Among 11 crystals that contain tin, the task is to find one with a maximum zone-centre phonon frequency without LO shift of 904.81 cm⁻¹, within 7.00 cm⁻¹. The maximum zone-centre phonon frequency without LO shift is calculated with rigid-ion Morse in LAMMPS 22 Jul 2025, one candidate at a time. The table below lists the mean atomic mass of each candidate, which is already known.

| candidate | mean atomic mass (u) |
|---|---|
| Al4SnO8 (C2/m) | 27.3 |
| SiGe2SnO8 (Cmm2) | 35.0 |
| Ti2SnO6 (C222) | 34.5 |
| Sr2ZrSnO6 (C2/m) | 48.1 |
| Sr3Ti2SnO9 (P-3m1) | 41.4 |
| BaAl2SnO6 (Imm2) | 40.6 |
| Ba2SrSn3O9 (P-3m1) | 57.5 |
| Zn2SiSnO6 (P2_1/c) | 37.4 |
| BaCaSn2O6 (Amm2) | 51.1 |
| SnO2 (Pa-3) | 50.2 |
| SiGeSn2O8 (P3m1) | 38.8 |

Among crystals that contain tin, a higher mean atomic mass has mostly gone together with a lower maximum zone-centre phonon frequency without LO shift in earlier results, and the search uses this to choose the next candidate.

The search begins with BaCaSn2O6. Its maximum zone-centre phonon frequency without LO shift is 785.60 cm⁻¹. That is too low. A candidate with a lower mean atomic mass is needed, so SiGeSn2O8 (38.8 u) comes next and gives 1066.58 cm⁻¹. A linear estimate from the last two results places the target near a mean atomic mass of 45.9 u. The closest remaining candidate is Sr2ZrSnO6 (48.1 u), which gives 899.23 cm⁻¹. That value is close enough to 904.81 cm⁻¹, so this crystal is the one sought, found after three runs.